## Crystals of space group Imm2 that contain nitrogen selected by phonon-limited resistivity at 300 K

Calculations with PBEsol in the unnamed plane-wave code, carried out for one candidate at a time, are used to find which of 8 crystals of space group Imm2 that contain nitrogen has a phonon-limited resistivity at 300 K of 21 μΩ cm within 1 μΩ cm.

Each candidate's Drude plasma energy has been determined in earlier calculations. The values are as follows.

| candidate | Drude plasma energy (eV) |
|---|---|
| TaMoN2 | 4.91 |
| TaWN2 | 5.36 |
| VWN2 | 5.22 |
| Ti2RuMoN2 | 3.08 |
| ZrHf2CN2 | 7.07 |
| NbMoN2 | 4.96 |
| VMoN2 | 4.99 |
| ZrHfTiN3 | 7.48 |

For crystals of space group Imm2 that contain nitrogen, previous results show a lower phonon-limited resistivity at 300 K in most cases where the Drude plasma energy is higher. This relation directs the search.

Calculated first, NbMoN2 has a phonon-limited resistivity at 300 K of 19 μΩ cm.

This is too low, so a crystal with a lower Drude plasma energy is taken next: TaMoN2, whose Drude plasma energy is 4.91 eV. It gives 21 μΩ cm.

This crystal is therefore the one sought, and the search ends.